Among 8 tin-doped crystals that contain sulfur, the aim is to find one whose gap between filled and empty levels equals 3.55 eV to within 0.10 eV. Candidates are calculated one after another with HSE06 in the unnamed plane-wave code.

Earlier calculations give the distance to the site's neighbours of each candidate, listed in the following table.

```
candidate   crystal structure                      defect  mean distance to neighbours (Å)
SiS2                    I-42d  Sn-doped, cell of 48 atoms                           2.3970
MgPb5Se4S2               C2/m  Sn-doped, cell of 48 atoms                           3.0453
BaLaAlS4               P2_1/m  Sn-doped, cell of 28 atoms                           2.4807
CdS                  wurtzite  Sn-doped, cell of 48 atoms                           2.7593
GeS2                     Fdd2  Sn-doped, cell of 36 atoms                           2.4038
PbS                 rock salt  Sn-doped, cell of 32 atoms                           3.0792
Ag2GeS3                Cmc2_1  Sn-doped, cell of 36 atoms                           2.4127
ZnS               zinc blende  Sn-doped, cell of 32 atoms                           2.7219
```

Within tin-doped crystals that contain sulfur, earlier results link a larger distance to the site's neighbours to a smaller value of gap between filled and empty levels in most cases. The candidates are chosen accordingly.

Starting with Sn-doped MgPb5Se4S2, the gap between filled and empty levels is found to be 1.11 eV.

The result lies below the target. The search therefore moves to Sn-doped BaLaAlS4, whose distance to the site's neighbours is smaller at 2.4807 Å, and obtains 0.68 eV.

Against the rule of thumb, the result for Sn-doped BaLaAlS4 lies further from the target. The distance to the site's neighbours alone does not determine the outcome, so the search proceeds. To raise the value, the next candidate is Sn-doped SiS2, with a smaller distance to the site's neighbours of 2.3970 Å. Its result is 3.95 eV.

From a linear estimate, the target corresponds to a distance to the site's neighbours of about 2.4072 Å. The search continues with Sn-doped GeS2, whose distance to the site's neighbours of 2.4038 Å is nearest, and obtains 3.54 eV.

With this result the search for a crystal matching 3.55 eV is complete.